## Target lattice parameter a of GaSb (zinc blende): determination of the required share of Ga replaced by In

For GaSb (zinc blende), the share of Ga replaced by In giving a lattice parameter a of 6.35 Å within 0.02 Å is located with LDA calculations in CP2K 2026.2. Results can be obtained at 0, 25, 50, 75 and 100 % and at no intermediate or additional settings.

Starting at 25 %, the result is 6.16 Å. This is too low, and the direction is not yet known, so a second run is made at 75 %. It gives 6.36 Å. With this, 6.35 Å is matched within the tolerance after two runs, and the search is closed.